# Which biaxial strain in its plane gives Pt3SeS5 (single layer) the mean nearest-neighbour distance we want?

I want the mean nearest-neighbour distance of Pt3SeS5 (single layer) to come to 2.4179 Å, within 0.0009 Å, and I search for the biaxial strain in its plane that achieves this with PBE calculations in VASP. For this exercise, runs are possible at 0, +0.75, +1.5 and +2.25 % only.

Starting at 0 %, I obtain 2.4123 Å.

With the value too low, I look at what we know: stretching a crystal usually moves its atoms apart. This points me to +1.5 %, and that run gives 2.4243 Å.

By a straight line through the two most recent points, the target lies at about +0.70 %. At +0.75 %, the closest setting I can use, I get 2.4182 Å.

That is within the tolerance, which ends the search.